Choosing the strain along [010] under uniaxial stress for Cd2PbS3 (Cc) to reach a set effective electron mass

For Cd2PbS3 (Cc), the aim is an effective electron mass of 0.65 mₑ within 0.01 mₑ. The strain along [010] under uniaxial stress is varied, and each setting is calculated with RPBE in PySCF 2.15.1. Structural relaxation had been done separately, with PBEsol, prior to the calculations reported here. Only the settings -3.6, -2.4, -1.2 and 0 % were available for the runs.

The first run, at −1.2 %, gives 0.71 mₑ. This is too high, and a single run does not show which way to go. A second run at −2.4 % gives 0.65 mₑ. This is within the tolerance of the target, so the search ends here.